We sought the pressure at which the density of AgBr (rock salt) reaches 8.80 g/cm³, within 0.30 g/cm³. The density was calculated with PBE in the unnamed plane-wave code. Only -2, -1, 0, 3, 7, 15, 30, 50, 75 and 100 GPa are available as settings for the runs.

We started at 50 GPa. This gives 9.53 g/cm³.

It is known that pressure raises the density. The result so far was too high, so the next setting was 15 GPa. This gave 7.77 g/cm³.

A straight line through the last two runs points to about 35.5 GPa. The run at 30 GPa, the nearest setting, gives 8.66 g/cm³.

The target was 8.80 g/cm³, and this result is within the tolerance. The search ended after three runs.